Searching crystals that contain phosphorus for a chosen formation energy

We look for a crystal among 11 crystals that contain phosphorus with a formation energy of -0.236 eV/atom, to within 0.020 eV/atom. Each candidate is calculated separately, using PBEsol in the unnamed plane-wave code.

Each candidate's mean atomic mass is known in advance. The values are:

| candidate | structure | mean atomic mass (u) |
|---|---|---|
| HgP4 | P2_1/c | 65 |
| Al5As2P3 | I-4m2 | 38 |
| GaIn3SbP3 | R3m | 79 |
| Al4In2BiAs4P | P3m1 | 73 |
| AlB3As2P2 | R3m | 34 |
| CaCdSn2P4 | I-4 | 64 |
| InPSe2S2 | C2 | 61 |
| In2AuP3 | P3m1 | 87 |
| CaPCN | R3m | 24 |
| SnP | rock salt | 75 |
| Au4SiPbBi2P2 | Amm2 | 150 |

Among crystals that contain phosphorus, a higher mean atomic mass has mostly gone with a higher formation energy in earlier results, and the search uses this to choose the next candidate.

First up is HgP4, with a result of 0.028 eV/atom. The result is above the target. We move to a crystal with a lower mean atomic mass, CaPCN at 24 u, and obtain -0.399 eV/atom. Fitting a straight line to the last two results places the target at a mean atomic mass of about 40 u. Al5As2P3, at 38 u, is the closest of those left, and its result is -0.516 eV/atom. Here the rule of thumb fails: the result for Al5As2P3 lies further from the target. The mean atomic mass is only part of the picture, and the search continues. Since the value is too low, we pick CaCdSn2P4, whose mean atomic mass is higher at 64 u. The calculation gives -0.243 eV/atom. That settles it after four runs: this crystal is the one we were looking for.